# Setting the density of Ca (fcc) by adjusting the share of Ca replaced by Li

I search for the share of Ca replaced by Li at which the density of Ca (fcc) comes to 1.367 g/cm³, accepting a deviation of 0.030 g/cm³. Each run is a PET-OMAD-S calculation in UPET. Runs are only possible at 0, 25, 50, 75 and 100 %.

I start at 100 %, which gives 0.570 g/cm³. Starting from the extreme setting gave a value that is too low, so I move inward to 50 %. The result is 1.280 g/cm³. Still not far enough. I move on to 25 % and obtain 1.451 g/cm³. Since 25 % and 50 % are adjacent settings whose results straddle the target of 1.367 g/cm³, and both fall outside the tolerance, no setting succeeds. I report 25 % as the closest, with 1.451 g/cm³, and an interpolated estimate of about 37 %.